Target for Cu3Au (Cu3Au type): a volume per atom of 13.47 Å³, within 0.01 Å³. I vary the biaxial strain in the (001) plane and calculate each setting with PBE in VASP 6.6.1. The settings available to me are -1.6, -0.8, 0, +0.8 and +1.6 %, and no others.

The first setting I try is 0 %. Result: 13.54 Å³. Stretching a crystal usually gives it more volume. With the current value too high, that points me to -1.6 %, and the run there gives 13.40 Å³. The linear estimate from the last two runs is about -0.80 %. Nearest setting available: -0.8 %. Result: 13.47 Å³. That is inside the tolerance, and I need no further runs.